It was to be found which of 15 crystals of space group P-6m2 reaches a density of states near the Fermi level of 0.20 states/eV per atom, within 0.04 states/eV per atom. For this, the candidates were calculated one at a time with r2SCAN+D3(BJ), using VASP.

For each candidate the mean nearest-neighbour distance was known beforehand from earlier calculations, as shown in the following table.

| candidate | mean nearest-neighbour distance (Å) |
|---|---|
| ZnGa2GeO6 | 1.8734 |
| TaTeS | 2.6355 |
| NbPtSe2S2 | 2.5073 |
| VReTe2S2 | 2.5366 |
| ReMoTe2S2 | 2.5535 |
| MgSnTeSe | 2.7241 |
| HfWS4 | 2.4737 |
| TaReTe2S2 | 2.5845 |
| ScIn2AsP2 | 2.5512 |
| Ga2CuSiO6 | 1.7985 |
| NbInTe2Se2 | 2.7771 |
| TiMoS4 | 2.4127 |
| TiNbS4 | 2.4521 |
| ZnAl2GeO6 | 1.8432 |
| TaSnS4 | 2.5305 |

In the search, use was made of earlier results for crystals of space group P-6m2, which show that a higher density of states near the Fermi level is mostly found together with a larger mean nearest-neighbour distance.

The first candidate taken was ReMoTe2S2, and its density of states near the Fermi level came out as 0.28 states/eV per atom.

To bring the result down, HfWS4 was taken next, as its mean nearest-neighbour distance of 2.4737 Å is smaller. It gave 0.20 states/eV per atom.

This agrees with the target of 0.20 states/eV per atom within the tolerance, and the search was concluded with this crystal. In total, two runs were made.